The aim of this numerical experiment is to find the share of S replaced by Se at which the lattice parameter c of La2S2O (Pnma) reaches 7.211 Å, within 0.010 Å, using SevenNet-l3i5 calculations in SevenNet 0.13.0. Runs are available at 0, 12.5, 50, 75 and 100 % and at no other setting.

A first calculation at 0 % gives a value of 7.155 Å. With the first run placed at the outermost setting and its result below the target, every remaining candidate lies on one side. The next step is 50 %, and it gives 7.256 Å. A linear estimate based on the two latest runs puts the target near 28 %. Running at 12.5 %, the nearest available setting, we obtain 7.205 Å. With this value inside the tolerance, the search is complete after three runs.